At what pressure does the density of Mo3Ge (Pm-3n) come to 10.13 g/cm³, within 0.01 g/cm³? To answer this, we carried out r2SCAN calculations with GPAW 26.7.0. Runs could be performed only at 0, 1.5, 3, 4.5 and 6 GPa.

Starting at 0 GPa, we obtain 9.96 g/cm³. Our value is too low. We know that pressure raises the density, so the next setting to try is 1.5 GPa, and it yields 10.01 g/cm³. The linear estimate based on the last two runs is about 5.1 GPa. At 4.5 GPa, the nearest setting available, the result is 10.13 g/cm³. This is within the tolerance of the target, and the search ends here.